What we want is the number of layers at which WSeS (P-3m1) has a minimum direct gap of 1.211 eV, give or take 0.002 eV. To find it, we run PBE+D3(BJ) calculations in VASP. The runs available to us cover 1, 2, 3 and 4 layers, and nothing in between.

We start at 3 layers and get 1.205 eV. The result is too low. To find out which way to go, we need a second point, taken at 1 layer, and it comes out at 1.815 eV.

The results at 1 layer and 3 layers straddle the target. Going to 2 layers, between them, we get 1.211 eV. That is within the tolerance, so we stop.